Which of 12 crystals that contain nitrogen has a band gap of 6.19 eV, within 0.10 eV, is determined by calculating the band gap for one candidate at a time with G0W0@LDA in ABINIT. The geometries used here were obtained from an earlier relaxation with PBEsol.

For every candidate, the mean atomic mass is available in advance, as listed here.

| candidate | mean atomic mass (u) |
|---|---|
| AlN (P6_3/mmc) | 20.5 |
| KTiCuN2 (P-4m2) | 35.7 |
| Be2CdN2 (P-3m1) | 31.7 |
| GaAlN2 (P3m1) | 31.2 |
| Y2InN3 (P-3m1) | 55.8 |
| BN (zinc blende) | 12.4 |
| Al2GaN3 (P3m1) | 27.6 |
| LiZnN (half-Heusler) | 28.8 |
| ScN (zinc blende) | 29.5 |
| ScGaInN3 (P3m1) | 45.3 |
| TiNF (half-Heusler) | 27.0 |
| YAlGaN3 (P3m1) | 37.9 |

For crystals that contain nitrogen, earlier results indicate that the band gap is mostly smaller where the mean atomic mass is higher. Candidates are chosen accordingly. Calculation of the first candidate, KTiCuN2, yields 1.65 eV. A lower mean atomic mass is sought because the last value is too low. The candidate AlN (20.5 u) is taken and gives 4.98 eV. A straight line through the last two results puts the target at a mean atomic mass of about 15.0 u. Of the remaining candidates, BN comes nearest (12.4 u) and gives 6.22 eV. This crystal is therefore the one sought, and the search ends after three runs.